Calculations with PBE+D3(BJ) in GPAW determine at which biaxial strain in the (0001) plane the maximum zone-centre phonon frequency without LO shift of MgI2 (R-3m) reaches 283 cm⁻¹, to within 1 cm⁻¹. Calculations are available only at -2.4, -1.6, -0.8 and 0 %.

Run one, at 0 %: 267 cm⁻¹. Since the first run sat at the edge of the available settings and fell short of the target, the search can move in one direction only. -0.8 % comes next and yields 272 cm⁻¹. By a linear estimate the target lies at about -2.56 %. The run at -2.4 %, the nearest setting, gives 283 cm⁻¹. The value falls within the tolerance, and no further runs are needed.

All runs described above are listed below in the order they were made.

| strain (%) | max. phonon at Γ, no LO shift (cm⁻¹) |
|---|---|
| 0 | 267 |
| -0.8 | 272 |
| -2.4 | 283 |